Finding the pressure at which As2Se3 (C2/m) reaches a target lattice parameter a

The lattice parameter a of As2Se3 (C2/m) is to be brought to 13.0739 Å, within 0.0400 Å. The required pressure is found by runs with r2SCAN+D3(BJ), done in VASP. Runs are possible only at 0, 1.5, 3 and 4.5 GPa.

First, 0 GPa is tried. It gives 13.6284 Å. 3 GPa is chosen next. The reason is that the current value is too high and pressure usually shortens the lattice parameters. The run at 3 GPa gives 13.0685 Å. The tolerance is met, so no further runs are needed.